For Pt3TeSe4S (Cm), we look for the pressure that brings the volume per atom to 20.31 Å³, allowing a tolerance of 0.05 Å³. Each run is a calculation with LDA in SIESTA. The calculations are limited to a fixed set of settings, namely 0, 1, 2 and 3 GPa, and no values in between are available.

Starting at 1 GPa, we find 19.94 Å³. The value so far is too low. Since pressure lowers the volume per atom, the next setting should lie on the side this indicates, and so we take 0 GPa, which gives 20.30 Å³. That lies within the tolerance of the target, so the search ends here.